**In search of the right biaxial strain in the (0001) plane: the band gap of Al2O3 (R-3c)**

At which biaxial strain in the (0001) plane does the band gap of Al2O3 (R-3c) reach 6.49 eV, within 0.03 eV? Calculations with PBEsol in SIESTA are used to answer this question. Within this study, a crystal can be computed at -3, -2, -1 and 0 % only.

An initial run is made at 0 %, and it gives 5.93 eV. With the extreme setting of the first run giving too low a result, every remaining candidate lay on a single side of it. Of these, -2 % was tried next, and the calculation returned 6.33 eV.

A linear estimate from the two most recent results points to roughly -2.8 %. The closest setting that can be used is -3 %, and it yields 6.48 eV. The value is acceptably close to 6.49 eV, and no further runs are required.